Which of 11 crystals of space group P6_3/mmc has a mean nearest-neighbour distance of 1.801 Å, within 0.040 Å? Candidates are calculated one by one with PET-OMat-S+D3(BJ) in UPET 0.3.1. Mean atomic mass, already available, per candidate:

| candidate | mean atomic mass (u) |
|---|---|
| ScN | 29 |
| InTe | 121 |
| AlInO3 | 38 |
| GaS | 51 |
| InAgO2 | 64 |
| NaBeBi | 80 |
| SiO2 | 20 |
| CsHgBr3 | 115 |
| BaReH9 | 30 |
| MoS2 | 53 |
| WS2 | 83 |

The choice follows a trend seen before in crystals of space group P6_3/mmc. A higher mean atomic mass there mostly means a larger mean nearest-neighbour distance. First candidate: CsHgBr3. Mean nearest-neighbour distance: 3.050 Å. Result too high. Next candidate SiO2, mean atomic mass 20 u, lower than before. Result 1.611 Å. Straight-line estimate for mean atomic mass: 33 u. Of the remaining crystals, BaReH9 (30 u) comes closest. Result 1.788 Å. This crystal is the one the search was looking for.